Let us find, among 11 sheets that contain selenium, one whose electron affinity is 4.16 eV within 0.06 eV. We calculate the candidates one by one with PBE0@PBE in GPAW. Before these calculations, the crystal structures had been relaxed with PBEsol. We start from the band gap of the candidates, which earlier calculations provide:

```
candidate   band gap (eV)
HfPtSe4               1.3
PtSnSe3S              2.2
NbSeSCl2              3.0
TaSeSI2               2.8
SnSe                  2.2
ZrHfSe4               1.8
HfSe2                 1.9
NbSeSI2               2.9
PtSnSe4               2.2
Al4Ga2Se5S            3.6
NbSeSBr2              3.1
```

Among sheets that contain selenium, a larger band gap has mostly gone with a smaller electron affinity in earlier results, which tells us where to look. Our first calculation is for ZrHfSe4, and it gives an electron affinity of 4.43 eV. That's above the target. Next is PtSnSe3S, whose band gap is larger at 2.2 eV, and it gives 4.15 eV. The result is close enough, so the search can stop here with this crystal.